**Screening crystals that contain indium for a wanted elastic constant C11**

The aim is to find which of 10 crystals that contain indium has an elastic constant C11 of 54.5 GPa, within 10.0 GPa. The elastic constant C11 is calculated for one candidate at a time with r2SCAN in the unnamed plane-wave code. For each candidate, the formation energy was already available from earlier calculations:

```
candidate      structure  formation energy (eV/atom)
ScAlGaInO6            R3                      −2.697
Sc3In2N5          I4/mmm                      −1.243
Y3Sc2InSb6          P3m1                      −1.028
Sc3InO6               R3                      −3.323
InCu2Sb            P-6m2                      −0.042
AlGaInP3          P6_3mc                      −0.508
InAuSb2            P-4m2                       0.006
In2Cd       antifluorite                       0.014
Li2InPt            F-43m                      −0.632
Al3InO6               R3                      −2.883
```

Among crystals that contain indium, a higher formation energy has mostly come with a lower elastic constant C11 in earlier results. The search used this to decide which candidate to try.

For the first candidate, InCu2Sb, the result is 129.3 GPa. The result is above the target, so we choose a crystal with a higher formation energy, namely In2Cd (0.014 eV/atom). It gives 48.0 GPa. The search stopped here, since this crystal gives the required value within the tolerance.